**A target minimum direct gap among crystals of space group Cm**

The aim of this search is to find which of 13 crystals of space group Cm has a minimum direct gap of 0.804 eV, within 0.040 eV. The minimum direct gap is calculated with PBEsol in the unnamed code for one candidate at a time.

The volume per atom of each candidate, known from earlier calculations, is listed in the table below.

```
candidate	volume per atom (Å³)
Mg2Zn4Te3S3	24.738
AlB5As2P4	13.546
AlGaIn2AsP3	23.315
AlGa2In3As3P3	24.022
ZnHgPb2S4	25.131
Si7Ge5	21.032
SiGe3Sn2N8	10.760
AlIn5As2P4	25.326
AlIn3P4	24.036
AlGa4InAs2P4	21.764
Al5In3As8	24.667
CaInAgSe3	29.571
ScGe2Sb3Te4Se4	27.939
```

Earlier results for crystals of space group Cm indicate that a larger volume per atom mostly goes together with a smaller minimum direct gap. The choice of candidates was based on this.

For Mg2Zn4Te3S3, the first candidate, the minimum direct gap is 0.677 eV.

This is too low, so a crystal with a smaller volume per atom is tried next: AlGaIn2AsP3, whose volume per atom is 23.315 Å³. It gives 0.825 eV.

With this result the search is complete: this crystal is the one that was looked for, and it took two runs to find it.